We set out to find which pressure gives TiAlCu2 (Heusler) a density of 7.10 g/cm³, within 0.03 g/cm³, by calculating with LDA in GPAW. The calculations can only be run at a fixed set of settings, however: 0, 4, 8 and 16 GPa.

We begin at 0 GPa, which yields 6.55 g/cm³. Because pressure raises the density, a value that is too low points towards 4 GPa. Running that setting yields 6.71 g/cm³.

On a straight line through the last two points, the target falls at about 13.7 GPa. The closest setting we can use is 16 GPa, and it yields 7.11 g/cm³. That settles it: 16 GPa gives 7.11 g/cm³, close enough to 7.10 g/cm³, after three runs.